Using r2SCAN as run in the unnamed plane-wave code, calculations are performed for CdSiP2 (I-42d) at several values of the biaxial strain in the (001) plane until its strain normal to the plane lies within 0.20 % of 1.75 %. For this question, the available settings are -1.5, -0.75, +0.75 and +1.5 %. Runs at any setting in between cannot be made.

The initial run is made at -0.75 % and gives 0.90 %. A crystal that is stretched in a plane usually gets thinner across it, as is known from physics. With the current value too low, this fixes the side on which the next setting lies, and -1.5 % was therefore run. Its result was 1.79 %. This result lies close enough to the target, so no further runs are needed.